Calculations with r2SCAN+rVV10 in VASP were run for NiAg2Sn (Heusler) to find the pressure giving a volume per atom of 16.12 Å³, within 0.07 Å³. Only the settings 0, 3, 6 and 12 GPa were accessible to the calculations.

At 0 GPa, the first calculation gave 16.51 Å³.

The value at that point was too high. Since pressure lowers the volume per atom, the next run used 3 GPa, which gave 16.12 Å³. This was close enough to the target, and we stopped the search at that point.